Among 15 crystals that contain nitrogen, which has an elastic constant C11 of 329.08 GPa, within 10.00 GPa? To find out, we calculated the elastic constant C11 of one candidate at a time with PET-OMat-S in UPET 0.3.1. The following table lists the formation energy of each candidate, taken from earlier calculations.

| candidate | structure | formation energy (eV/atom) |
|---|---|---|
| Ga5As4N | R3m | -0.177 |
| Ga3AsPN | P3m1 | -0.171 |
| NiN | zinc blende | 0.382 |
| VN | WC type | -1.233 |
| Al5GaN6 | P-6m2 | -1.159 |
| MgVN2 | P6_3/mmc | -0.997 |
| ScIn5N6 | P-4m2 | -0.245 |
| HfV2CN2 | I4/mmm | -0.936 |
| AlIn2N3 | P-3m1 | -0.120 |
| TiMoN2 | P4/mmm | -0.936 |
| AlIn6As2N5 | R3m | 0.056 |
| ZrHf4N5 | I4/mmm | -1.808 |
| AlBPN | P3m1 | -0.774 |
| Mg6Zn2CN | P4/mmm | -0.097 |
| Ga4Sb2PN | R3m | 0.027 |

Earlier results for crystals that contain nitrogen show that those with a higher formation energy mostly have a lower elastic constant C11. We use this to guide the choice of candidates.

Starting with ZrHf4N5, we obtain an elastic constant C11 of 420.62 GPa.

This is too high, so the next candidate should have a higher formation energy. We chose VN, with a formation energy of -1.233 eV/atom, which gives 680.90 GPa.

The rule of thumb fails for VN, whose result lies further from the target. The formation energy alone does not determine the outcome, so we proceed with further candidates. Since the result is too high, we moved to a higher formation energy and calculated Ga4Sb2PN (0.027 eV/atom), obtaining 61.72 GPa.

A linear estimate from the last two results places the target near a formation energy of -0.517 eV/atom. The closest remaining candidate is AlBPN, at -0.774 eV/atom, which gives 333.55 GPa.

This crystal is the one we were looking for, and the search ends here.